Pressure and the mean nearest-neighbour distance of HfC (rock salt)

The aim is to find the pressure for which HfC (rock salt) has a mean nearest-neighbour distance of 2.3028 Å, to within 0.0020 Å. Calculations with PBEsol, carried out in the unnamed plane-wave code, serve this purpose. Calculations can be performed only at the following settings: 0, 4, 8 and 16 GPa.

A first calculation is carried out at 16 GPa and returns 2.2596 Å. The result so far is too low. The relation that pressure usually brings the atoms closer together determines the side on which the search continues, and the calculation at 4 GPa yields 2.2915 Å. A straight line fitted to the last two values meets the target at approximately -0.3 GPa. The run at 0 GPa, the setting closest to this estimate, returns 2.3034 Å. The target is thereby reached within the tolerance, and the search closes after three runs.